**Matching a target Debye temperature across crystals of space group P3m1**

The goal is a Debye temperature of 308 K, within 10 K, among 9 crystals of space group P3m1. We calculate candidates one by one with PET-MAD-S 1.6 in UPET.

We start from the mean atomic mass, already known for all candidates:

| candidate | mean atomic mass (u) |
|---|---|
| Cd4TeS3 | 84 |
| Al4Sb2AsP | 57 |
| MgZn2Cd3S6 | 57 |
| CdSiBi2 | 140 |
| TaSi3Ge2C2 | 54 |
| Zn4TeS3 | 61 |
| Hg4TeS3 | 128 |
| Cd4Hg2Te3Se3 | 123 |
| NbMo3C2N2 | 54 |

Among crystals of space group P3m1, a higher mean atomic mass mostly goes with a lower Debye temperature, according to earlier results. This guides which candidate we try. We begin with TaSi3Ge2C2 and obtain a Debye temperature of 408 K. Too high, so we pick Cd4TeS3, with a higher mean atomic mass of 84 u, and get 194 K. From the last two points, a straight line gave about 68 u for the mean atomic mass at the target. Zn4TeS3, with 61 u, was nearest among those left and gave 307 K. This crystal matches the target of 308 K, and the search ends.